Out of 15 crystals that contain potassium, the goal is one with an elastic constant C11 of 64.62 GPa, within 4.00 GPa. Candidates are calculated one after another with PBEsol in GPAW 26.7.0.

The volume per atom of every candidate is available from previous calculations, listed below.

```
candidate                 volume per atom (Å³)
K2AgI3 (P-3m1)                            36.3
KSnBi (P6_3mc)                            37.5
KMnF3 (cubic perovskite)                  14.8
K2O (antifluorite)                        21.2
KSnP (P6_3mc)                             28.7
KAgCl2 (P-3m1)                            24.4
K3Cu3Sb2 (R-3m)                           27.0
K2PtH4 (I4/mmm)                           17.6
K2GaInSe4 (I-42m)                         26.6
K2TaSbO6 (Fm-3m)                          12.5
KCu6AgO4 (R-3m)                           15.2
K2MgH2F2 (I4/mmm)                         15.4
K2NaScF6 (Fm-3m)                          15.1
CsKSe (half-Heusler)                      42.8
K3AuO (Pm-3m)                             28.0
```

What helps in picking candidates is that, for crystals that contain potassium, earlier results mostly pair a larger volume per atom with a lower elastic constant C11. First up is KMnF3, with an elastic constant C11 of 125.20 GPa. To bring the value down, the next candidate needs a larger volume per atom. That is K2O, with 21.2 Å³, which gives 67.38 GPa. So this crystal is the one, found after two runs.